Among 9 crystals that contain boron, which one reaches a band gap of 6.04 eV within 0.20 eV? HSE06 calculations in Quantum ESPRESSO test one candidate at a time. Relaxation of the crystal structures was done first, with r2SCAN+rVV10.

Known values of the mean atomic mass for all candidates:

```json
[
  {"candidate": "B2PN", "structure": "Amm2", "mean atomic mass (u)": 17},
  {"candidate": "AlB2N3", "structure": "Cm", "mean atomic mass (u)": 15},
  {"candidate": "B3P2N", "structure": "Cmcm", "mean atomic mass (u)": 18},
  {"candidate": "B2PN", "structure": "Pm", "mean atomic mass (u)": 17},
  {"candidate": "B2PN", "structure": "P-6m2", "mean atomic mass (u)": 17},
  {"candidate": "B3PN2", "structure": "Cmcm", "mean atomic mass (u)": 15},
  {"candidate": "BN", "structure": "zinc blende", "mean atomic mass (u)": 12},
  {"candidate": "BN", "structure": "NiAs type", "mean atomic mass (u)": 12},
  {"candidate": "BN", "structure": "P-6m2", "mean atomic mass (u)": 12}
]
```

For crystals that contain boron, earlier results link a higher mean atomic mass to a smaller band gap in most cases. The choice of the next candidate follows this trend. The calculation for AlB2N3 comes first and yields 4.02 eV. Since the value lies below the target, BN (zinc blende) is chosen next for its lower mean atomic mass of 12 u. It yields 5.92 eV. Its result meets the target of 6.04 eV within the tolerance, and the search among the crystals ends.